The Poisson's ratio of In2Au (antifluorite) was to be brought to 0.364, within 0.001, by choosing the pressure. Each run used PBEsol in Quantum ESPRESSO 7.5. Runs were possible only at 0, 1, 2, 3 and 4 GPa.

At 4 GPa, the first run gave 0.378. Since the opening run sat at the edge of the available settings and came out too high, only one direction was left to search. 2 GPa followed and returned 0.369.

A straight line through the last two runs reached the target at about 0.9 GPa. The nearest available setting, 1 GPa, gave 0.364. This was close enough to 0.364 to end the search. In total it took three runs.

All runs described above are listed below in the order in which they were made.

```
pressure (GPa)  Poisson's ratio
4                         0.378
2                         0.369
1                         0.364
```